Our aim was to tune the share of W replaced by V until the lattice parameter a of ReW6 (C2/m) came within 0.0090 Å of 17.9782 Å. All runs were done in the unnamed plane-wave code with PBEsol. The calculations could be done at 0, 4.17, 8.33 and 16.67 % only.

The first run, at 4.17 %, gives 17.9997 Å. The value is above the target, but from a single run we do not know in which direction to move. A second run at 0 % gives 18.0632 Å. The direction was wrong. On the other side, at 8.33 %, the result is 17.9774 Å. We stopped here, since this result is within the tolerance. In total the search took three runs. An interpolation between the runs puts the exact value of 17.9782 Å at about 8.18 %.